Calculations with rVV10 in the unnamed plane-wave code determine the pressure at which Ga2PN (P-3m1) has a mean nearest-neighbour distance of 2.146 Å, to within 0.001 Å. The available settings are limited to 0, 1.5, 3 and 4.5 GPa.

At 0 GPa the result is 2.160 Å.
The result so far is too high, and pressure usually brings the atoms closer together. This points to 3 GPa, which gives 2.146 Å.
The result lies within tolerance. Total: two runs.